### Screening crystals of two elements for a target density

Which of 15 crystals of two elements has a density of 8.3 g/cm³, within 0.5 g/cm³? We calculate the density one candidate at a time with MACE-MPA-0 in MACE 0.3.16.

The mean atomic mass is already known for every candidate and is listed in the table below.

\begin{tabular}{lrr}
\hline
candidate & structure & mean atomic mass (u) \\
\hline
ZnPb & CsCl type & 136.3 \\
Al7Pd3 & Im-3m & 50.8 \\
Si2Ge & I-4m2 & 42.9 \\
VO2 & C2/m & 27.6 \\
ZnCu5 & P-3m1 & 63.9 \\
InAg & P-3m1 & 111.3 \\
HfPd3 & Cu3Au type & 124.4 \\
In5Ag & P4/mmm & 113.7 \\
ZrTe & NiAs type & 109.4 \\
ReW & CsCl type & 185.0 \\
Li3In2 & R-3m & 50.1 \\
PtRu5 & Pmmn & 116.7 \\
LaIr5 & P6/mmm & 183.3 \\
Ta4Nb & I4/m & 163.3 \\
InSn2 & P2\_1 & 117.4 \\
\hline
\end{tabular}

For crystals of two elements, earlier results indicate that the density is mostly higher where the mean atomic mass is higher, and the search made use of this.

The first candidate is PtRu5, whose density comes out as 13.8 g/cm³. To bring the result down, we choose a crystal with a lower mean atomic mass, ZnCu5 at 63.9 u, which gives 8.6 g/cm³. The search thus ends with this crystal as the one that was sought.